WMoN2 (Imm2): mean nearest-neighbour distance against strain along [010] under uniaxial stress

At which strain along [010] under uniaxial stress does the mean nearest-neighbour distance of WMoN2 (Imm2) come to 2.163 Å? The answer is found by calculations with MACE-MPA-0 in MACE. A deviation of up to 0.001 Å is accepted. Calculations are restricted to the settings -1, -0.5, 0, +0.5 and +1 %.

Run one uses 0 %. It yields 2.169 Å.

The current value is too high. It is known that stretching a crystal usually moves its atoms apart. The search therefore moves to -1 %, which gives 2.163 Å.

The result is close enough to the target. The search finishes after two runs.